The aim is to find, among 13 crystals that contain lead, one with a Young's modulus of 44.61 GPa within 7.00 GPa. Candidates are calculated one after the other with MACE-MPA-0 in MACE.

The following table gives each candidate with its volume per atom, taken from earlier calculations.

| candidate | structure | volume per atom (Å³) |
|---|---|---|
| Pb4TeS3 | Pm-3m | 29.581 |
| BeSnPb2Te4 | P2/m | 31.003 |
| Ti2SnPbO6 | Fm-3m | 12.395 |
| RuPbO4 | Cmmm | 13.165 |
| PbF2 | fluorite | 18.096 |
| CsRbPb2Br6 | Pmn2_1 | 39.615 |
| MnCo3Si3Pb | R3 | 13.044 |
| Al2Ni7Pb2 | P-6m2 | 14.263 |
| Ba3PbO | Pm-3m | 33.890 |
| SiSn2Pb | P2_1/m | 33.039 |
| Ge5Sn2Pb3 | C2 | 30.716 |
| CaHf2Pb2 | P4/nmm | 28.450 |
| Ba3Hf2PbO9 | P4/mmm | 15.389 |

Since earlier results for crystals that contain lead mostly pair a larger volume per atom with a lower Young's modulus, the candidates are chosen accordingly. A first calculation for Ba3Hf2PbO9 gives 197.19 GPa. This lies above the target. With its larger volume per atom of 39.615 Å³, CsRbPb2Br6 is calculated next and gives 13.61 GPa. A linear estimate from the last two results places the target near a volume per atom of 35.524 Å³. The closest remaining candidate is Ba3PbO, at 33.890 Å³, with 50.84 GPa. This result lies within the tolerance, so this crystal is the one looked for.